The target is an ionisation energy of 5.657 eV, with a tolerance of 0.070 eV, and the candidates are 11 films that contain selenium. Their ionisation energy is calculated one by one with HSE06@PBE in GPAW 26.7.0. The crystal structures were not relaxed with the method used for the properties but, in a preceding step, with r2SCAN.

The band gap of each candidate, known from earlier calculations, is listed in the table below.

```json
[
  {"candidate": "KHgSe(001)", "crystal structure": "C2/m", "film": "21.7 Å", "band gap (eV)": 1.3},
  {"candidate": "ZnCdSeS(010)", "crystal structure": "Pmc2_1", "film": "14.1 Å", "band gap (eV)": 2.3},
  {"candidate": "CdPbSe2(10-10)", "crystal structure": "P6_3mc", "film": "7.3 Å", "band gap (eV)": 2.1},
  {"candidate": "Mg4Se3S(11-20)", "crystal structure": "P-6m2", "film": "4.5 Å", "band gap (eV)": 3.5},
  {"candidate": "Cd3SeS2(010)", "crystal structure": "Imm2", "film": "18.8 Å", "band gap (eV)": 1.9},
  {"candidate": "Ag4TeSe(010)", "crystal structure": "Pc", "film": "4.3 Å", "band gap (eV)": 2.0},
  {"candidate": "ZnHgSeS(11-20)", "crystal structure": "P3m1", "film": "8.1 Å", "band gap (eV)": 2.3},
  {"candidate": "SrMgSe2(110)", "crystal structure": "P4/mmm", "film": "14.8 Å", "band gap (eV)": 1.8},
  {"candidate": "PbSe(001)", "crystal structure": "rock salt", "film": "9.3 Å", "band gap (eV)": 1.2},
  {"candidate": "BiSeI(010)", "crystal structure": "Pnma", "film": "4.2 Å", "band gap (eV)": 2.9},
  {"candidate": "Cd3Se2S(010)", "crystal structure": "Cmc2_1", "film": "3.7 Å", "band gap (eV)": 2.7}
]
```

Among films that contain selenium, earlier results show that those with a larger band gap mostly also have a higher ionisation energy. This trend guided the choice of candidates. As a starting point, SrMgSe2(110) is calculated, giving an ionisation energy of 5.029 eV. With the result too low, ZnHgSeS(11-20) is chosen next for its larger band gap of 2.3 eV. It gives 6.496 eV. By a linear estimate from the last two runs, the target lies at a band gap of about 2.0 eV. The calculation for the nearest remaining candidate, Ag4TeSe(010) with 2.0 eV, gives 5.673 eV. With this result the search is complete: this crystal is the one that was looked for, and it took three runs to find it.